At which pressure does GaAlP2 (P3m1) reach a minimum direct gap of 2.52 eV, within 0.02 eV? This is determined by calculations with HSE06 in VASP 6.6.1. All structures had been relaxed beforehand using PBEsol. Calculations are available only at 0, 2, 4 and 8 GPa.

The first run, at 8 GPa, gives 2.84 eV. Result of the first run, at an extreme setting: too high. Settings on one side are therefore excluded, and 4 GPa is run next. It gives 2.70 eV. A straight line through the last two runs reaches the target at about −1.1 GPa. The nearest available setting is 0 GPa, which gives 2.51 eV. This is within the tolerance, and the search ends.